Using G0W0@r2SCAN in VASP, we look for the biaxial strain in the (010) plane that brings the minimum direct gap of Zr2HfTiO8 (C222) to 4.7 eV, within 0.1 eV. The structures used here come from an earlier relaxation with PBEsol, not with the method of the present calculations. Calculations are available at -3, -1.5, 0, +1.5 and +3 % and at no other settings.

A first calculation at −1.5 % yields 5.2 eV. This is too high, and a single run does not show which way to go. So a second run is made at −3 %. It gives 5.4 eV.

This took us further from the target. A run on the other side, at +1.5 %, yields 4.7 eV. That is close enough to 4.7 eV, and no further runs are needed.